The question is which thickness of a film with (10-10) faces gives GaSb (wurtzite) a band gap of 1.20 eV, with a tolerance of 0.04 eV. Runs with PBEsol in GPAW settle it. We can run the calculation only at 3.7, 7.5, 11.2 and 14.9 Å.

The search opens with a run at 14.9 Å. It yields 0.40 eV.
The search begins at one end of the available settings. The result lies below the target, which points the search inward. The run with 7.5 Å follows and gives 0.50 eV.
The last step goes the right way but not far enough, so we move on to 3.7 Å. It gives 1.21 eV.
The result is close enough to the target of 1.20 eV, so no further run is needed.